**Picking out one of the crystals that contain phosphorus by its density**

The question is which of 13 crystals that contain phosphorus reaches a density of 3.144 g/cm³, give or take 0.100 g/cm³. Each candidate gets its own CHGNet 0.3.0 calculation in the chgnet package. What we do know up front is the mean atomic mass of every candidate:

```
candidate,structure,mean atomic mass (u)
Ca2PI,R-3m,59.5
Ga4As3P,P-43m,66.8
GaPO4,P3_121,27.4
AlIn3As3P,P3m1,78.4
MgSiP2,I-42d,28.6
AlIn2P3,P-3m1,58.3
Ga2PN,P-4m2,46.1
AlInP2,Pmc2_1,50.9
NbP,I4_1md,61.9
CaCoNiP2,I-4m2,43.9
LiZnP,half-Heusler,34.4
WP2,Cmc2_1,81.9
AlGa3P4,Pmm2,45.0
```

Here's a helpful pattern: among crystals that contain phosphorus, the mean atomic mass and the density tend to rise together. A higher mean atomic mass mostly means a higher density.

1. The first candidate is Ga2PN, which gives 4.782 g/cm³.
2. Too high. Next is MgSiP2, whose mean atomic mass is lower at 28.6 u, and it gives 2.256 g/cm³.
3. A straight line through the last two results puts the target at a mean atomic mass of about 34.8 u. The closest remaining candidate is LiZnP, at 34.4 u, and it gives 3.643 g/cm³.

Think of it as a window on mean atomic mass, from 28.6 u up to 34.4 u. The results so far, together with the rule behind the search, say the crystal for 3.144 g/cm³ belongs in there. No candidate we still have untried is inside the window. LiZnP is the closest, with 3.643 g/cm³.